The task was to identify, among 13 crystals that contain ruthenium, a crystal with a bulk modulus of 259.29 GPa ± 5.00 GPa. I calculated candidates one by one using PBEsol in the unnamed plane-wave code.

From earlier calculations I already have the formation energy for every candidate, as shown in the following table.

```
candidate	formation energy (eV/atom)
RuWSi (half-Heusler)	-0.17
NiPd2RuGe2 (P-4m2)	-0.33
Al4RuOs (Pmc2_1)	-0.51
Ti2RuMo (P4/mmm)	-0.42
PtRhRu2 (I4/mmm)	0.05
RuWMo2 (Heusler)	0.20
AlRuWC (P-6m2)	0.04
Al3NiIrRu (P3m1)	-0.77
NbRuGe (P-6m2)	-0.43
Ru8SiGe7 (R3)	-0.36
GaRu (CsCl type)	-0.31
Al6Ni3PtRu2 (P4/mmm)	-0.72
Ti3Ru (Cmcm)	-0.37
```

For crystals that contain ruthenium, earlier results show that a higher formation energy mostly goes with a higher bulk modulus, and I choose the next candidate on that basis. I started with PtRhRu2 and obtained 320.84 GPa. The result is above the target. Next came NiPd2RuGe2, with a lower formation energy of -0.33 eV/atom, which gave 186.94 GPa. From a straight line through the last two results, the target lies at a formation energy of about -0.12 eV/atom. The run for RuWSi, the nearest remaining candidate at -0.17 eV/atom, gave 242.05 GPa. The result is below the target. Next came AlRuWC, with a higher formation energy of 0.04 eV/atom, which gave 259.69 GPa. This crystal is the one I was looking for.